This section describes a search among 16 crystals of space group P3m1 for a band gap of 1.296 eV, with a tolerance of 0.070 eV. Calculations are performed with HSE03 in VASP 6.6.1, one candidate at a time. The crystal structures used here had been relaxed beforehand with r2SCAN.

The candidates are listed below together with their mean atomic mass, which is known beforehand.

```
candidate,mean atomic mass (u)
Ga6As5P,68.7
AlGaSbN,58.1
InB2PN2,32.6
GaCuSeO,57.1
MgSnN2,42.8
In2SbP,95.6
AlGaSbP,62.4
GeC5,22.1
Ga2SbAs3,81.0
GaInSbP3,66.5
GeSnC4,39.9
Ga2InAs3,79.8
ScGaN2,35.7
GaB2PN2,25.1
ZnHgTeSe,118.1
In2BAsP2,62.9
```

For crystals of space group P3m1, it is known from earlier results that a higher mean atomic mass is mostly accompanied by a smaller band gap. This trend is used to select the next candidate.

For In2SbP, the first candidate, the calculated band gap is 0.000 eV. The last result falls short of the target. A candidate with a lower mean atomic mass is therefore calculated: GaCuSeO (57.1 u), which yields 0.696 eV. A linear estimate from the last two results places the target near a mean atomic mass of 23.9 u. The closest remaining candidate is GaB2PN2, at 25.1 u, which yields 1.344 eV. The target is met by GaB2PN2, with a value of 1.344 eV. The search required three runs.